Runs with PBEsol in GPAW are used to find the biaxial strain in the (001) plane that brings the density of HfTiGe2 (Amm2) to 8.937 g/cm³, within 0.008 g/cm³. Calculations are available only at 0, +1, +2 and +3 %.

At +1 %, the first run gives 9.021 g/cm³.

+2 % comes next and gives 8.969 g/cm³. It was chosen because the value so far is too high and stretching a crystal usually lowers its density.

By a straight line through the last two points the target lies at about +2.6 %. The run at +3 %, nearest to it, gives 8.939 g/cm³.

The search therefore ends, since the result is within the tolerance.